For CaS (rock salt), the aim is a static permittivity of 12.57, within 0.07, and the biaxial strain in the (111) plane needed for it is sought through calculations with PBE in Quantum ESPRESSO 7.5. Runs could be performed at -1.2, 0, +1.2 and +2.4 % and at no other settings.

To begin with, a run at 0 % gives 12.16. The value falls short of the target, and with only one run the direction is unknown. A second run at +1.2 % gives 12.61. Since this is within the tolerance of the target value, the search was complete after two runs.